**Selecting among crystals that contain germanium a crystal with a chosen formation energy**

Here we search 16 crystals that contain germanium for one with a formation energy of -2.476 eV/atom, accepting a deviation of 0.100 eV/atom. The calculations, made one candidate at a time, use PBE in CP2K.

The following table gives the volume per atom for every candidate. These values were obtained in earlier calculations.

| candidate | structure | volume per atom (Å³) |
|---|---|---|
| Ca2TiGeO6 | P4/mmm | 11.393 |
| ZrHf2Si2GeN8 | C2 | 12.193 |
| Si3Ge4Sn | P-43m | 23.826 |
| TiGe | P6_3/mmc | 21.801 |
| HfSi2GeO8 | P222_1 | 10.707 |
| Cr3Mo3Ge2 | R32 | 13.835 |
| Ru2Ge3 | P-3m1 | 16.257 |
| Hf2SiGeSe2 | P-4m2 | 18.671 |
| Si5Ge2C5 | Pmm2 | 12.514 |
| LiMg2Ge | F-43m | 19.228 |
| Zn4Si3GeP8 | P-4 | 19.717 |
| Ti2Ta2Si3Ge | Pmm2 | 15.616 |
| TiTaSiGe | Pmmm | 16.025 |
| TaPtGe | P4/nmm | 17.441 |
| MgZnGeO4 | C2/m | 11.751 |
| Hf3Si4Ge7 | Cm | 19.537 |

It helps to know a trend seen in earlier results for crystals that contain germanium: a larger volume per atom usually comes with a higher formation energy. We rely on this trend when picking candidates. We begin with Hf2SiGeSe2. Its formation energy comes out as -1.002 eV/atom. The result lies above the target. We therefore turn to ZrHf2Si2GeN8, which has a smaller volume per atom of 12.193 Å³, and obtain -1.123 eV/atom. This is too high, so we next choose a crystal with a smaller volume per atom: HfSi2GeO8, whose volume per atom is 10.707 Å³. It gives -2.422 eV/atom. Its value matches the target of -2.476 eV/atom within the tolerance, so this crystal is the one we sought.